### Finding a target work function among films with (0001) faces that contain ruthenium

Our goal is a work function of 5.010 eV, within 0.030 eV, among 11 films with (0001) faces that contain ruthenium. We compute the work function of one candidate after another with PBE in VASP 6.6.1. The table lists the mean nearest-neighbour distance of every candidate, taken from earlier calculations.

```
candidate,crystal structure,film,mean nearest-neighbour distance (Å)
Ru(0001),hcp,4.3 Å,2.528
NiRu(0001),–,"9 Å, Ni at the surface",2.534
RuMo(0001),–,"9 Å, Mo at the surface",2.644
Fe2Ni2Ru(0001),–,"8 Å, Ru at the surface",2.380
PtRu(0001),–,"9 Å, Pt at the surface",2.633
NiIrRu(0001),–,"13 Å, Ru at the surface",2.557
FeRu(0001),–,"9 Å, Fe at the surface",2.576
Ir2Ru(0001),CdI2 type,6.7 Å,2.654
PdRu(0001),–,"9 Å, Pd at the surface",2.637
RhRu(0001),–,"9 Å, Rh at the surface",2.631
RhRu2(0001),CdI2 type,13.2 Å,2.647
```

Among films with (0001) faces that contain ruthenium, a larger mean nearest-neighbour distance mostly goes with a larger work function, according to earlier results. This guides our next pick.

1. The first candidate is NiIrRu(0001). It gives 5.267 eV.
2. Too high. A smaller mean nearest-neighbour distance should help, so we try Ru(0001) (2.528 Å) and get 5.002 eV.

With this crystal the search is complete after two runs, since it is the one we are looking for.